This entry seeks a crystal with a density of 5.2 g/cm³, within 0.1 g/cm³, among 12 crystals that contain niobium. Each candidate is calculated in turn with HSE06, using the unnamed plane-wave code.

The mean atomic mass of each candidate is already known and is listed below.

<table>
<tr><th>candidate</th><th>mean atomic mass (u)</th></tr>
<tr><td>NbGe2 (I4/mmm)</td><td>79</td></tr>
<tr><td>Nb5Se4 (I4/m)</td><td>87</td></tr>
<tr><td>Nb3Ni (Pm-3n)</td><td>84</td></tr>
<tr><td>Nb2V2Si4As3P (I4mm)</td><td>55</td></tr>
<tr><td>Nb2C (Pnnm)</td><td>66</td></tr>
<tr><td>Nb2NiSi2 (Immm)</td><td>60</td></tr>
<tr><td>Ta2NbRuN4 (Pmm2)</td><td>76</td></tr>
<tr><td>TaNbAl10Pt4 (Cmmm)</td><td>83</td></tr>
<tr><td>Nb6CoRh (P-4m2)</td><td>90</td></tr>
<tr><td>Rb2KNb3O9 (P3m1)</td><td>42</td></tr>
<tr><td>Nb2AlN (R-3m)</td><td>57</td></tr>
<tr><td>Ti2NbMoN2 (Imm2)</td><td>52</td></tr>
</table>

Among crystals that contain niobium, a higher mean atomic mass has mostly gone with a higher density in earlier results, and the choice is guided by this.

Nb6CoRh is taken first. Its density is 9.1 g/cm³.

The value lies above the target, so Nb2V2Si4As3P, whose mean atomic mass of 55 u is lower, is calculated next, giving 6.2 g/cm³.

The straight line through the two most recent results meets the target at a mean atomic mass of about 43 u. Nearest of the rest is Rb2KNb3O9, at 42 u, with a result of 5.2 g/cm³.

That result is within the tolerance, and this crystal is therefore the one sought.